Searching single layers that contain sulfur for one with the wanted in-plane Young's modulus

My goal was to find, among 9 single layers that contain sulfur, one whose in-plane Young's modulus comes to 61 N/m within 2 N/m. I ran PBE calculations in VASP 6.6.1 for one candidate at a time.

I already had the mean nearest-neighbour distance of every candidate from previous calculations, listed below.

| candidate | mean nearest-neighbour distance (Å) |
|---|---|
| NbMoS4 | 2.4373 |
| ZrS2 | 2.5738 |
| ReTeS | 2.5155 |
| Zr3SnS8 | 2.5819 |
| NbReS4 | 2.4109 |
| Al2SeS | 2.3995 |
| Ga2SeS | 2.4285 |
| HfTeS | 2.6791 |
| In2SeS | 2.6168 |

The choice was guided by earlier results on single layers that contain sulfur: those with a larger mean nearest-neighbour distance mostly have a lower in-plane Young's modulus. The first crystal I calculated was ZrS2, which gave 73 N/m. Too high. Next I took In2SeS, whose mean nearest-neighbour distance is larger (2.6168 Å), and got 49 N/m. A linear estimate from the two latest results gives a mean nearest-neighbour distance near 2.5953 Å. I picked Zr3SnS8, whose mean nearest-neighbour distance of 2.5819 Å is closest, and found 60 N/m. So this is the crystal I was looking for, and I stopped after three runs.